**Minimum direct gap across crystals that contain tin and the search for a target value**

The question here is which of 13 crystals that contain tin has a minimum direct gap of 3.20 eV, within 0.08 eV. The minimum direct gap is calculated with PBE+U in SIESTA, one candidate at a time. The crystal structures were relaxed beforehand with a different method, PBE. The mean atomic mass of each candidate is already known and is listed below.

| candidate | mean atomic mass (u) |
|---|---|
| MnSnO3 (R-3) | 44.33 |
| Ba2TiSnO6 (P4mm) | 53.72 |
| Sr2TiSnO6 (Pmm2) | 43.78 |
| Si2SnO6 (C222) | 30.10 |
| Zr2TiSnO8 (I-42m) | 39.75 |
| Ba3Ti2SnO9 (P4/mmm) | 51.36 |
| BaCaSn2O6 (P4/mmm) | 51.08 |
| SnO2 (Pbcn) | 50.24 |
| MgGeSn2O6 (R3) | 43.03 |
| SrSn2PbO6 (P4/mmm) | 62.82 |
| SrTi2SnO6 (P4mm) | 39.81 |
| Ca2TiSnO6 (Pmm2) | 34.27 |
| Ca2TiSnO6 (P4/mmm) | 34.27 |

In earlier results for crystals that contain tin, the ones with a higher mean atomic mass were mostly the ones whose minimum direct gap was smaller, and that guided the order of the search.

First came Ba2TiSnO6. Its minimum direct gap came out at 2.64 eV. The result lies below the target. The next candidate was SnO2, with a lower mean atomic mass of 50.24 u, and it gave 0.78 eV. Against the rule of thumb, SnO2 took the result further from the target. So the mean atomic mass is only part of the picture, and the search continues. Since the result is below the target, I moved to a lower mean atomic mass and took Si2SnO6 (30.10 u), which gave 3.23 eV. Since that is close enough to 3.20 eV, this crystal is the one the search was meant to find, and the search ends after three runs.